The task: find the share of As replaced by P that gives GaAlAs2 (Pmc2_1) a volume per atom of 21.32 Å³, within 0.10 Å³. We calculate with WC in SIESTA 5.4.2. The runs exist for 0, 25, 50, 75 and 100 %, and for no other settings.

We begin with 25 %. This gives 22.57 Å³.

The result lies too high. A single run cannot show the trend. We test 50 % and get 21.90 Å³.

The last two runs give a linear estimate of about 72 %. We choose 75 %, the closest setting, and find 21.27 Å³.

This lies within the tolerance of the target, so the search ends.